# Solution: tuning the lattice parameter a of Sb2TeS2 (I4/mmm) through the pressure

Problem: at which pressure does the lattice parameter a of Sb2TeS2 (I4/mmm) reach 4.3802 Å, within 0.0030 Å? I answer this with SevenNet-0 calculations in SevenNet 0.13.0. Runs are only possible at 0, 1, 2 and 3 GPa.

My first calculation is at 0 GPa, and the result is 4.4009 Å.

2 GPa is the next setting I try, because the value is too high and pressure usually shortens the lattice parameters. It yields 4.3591 Å.

A linear estimate from the last two runs puts the target at about 1.0 GPa. I use the nearest setting, 1 GPa, and obtain 4.3792 Å.

With this I have met the target of 4.3802 Å after three runs.

All runs from the steps above are listed below in the order I made them.

```
pressure (GPa)   a (Å)
0               4.4009
2               4.3591
1               4.3792
```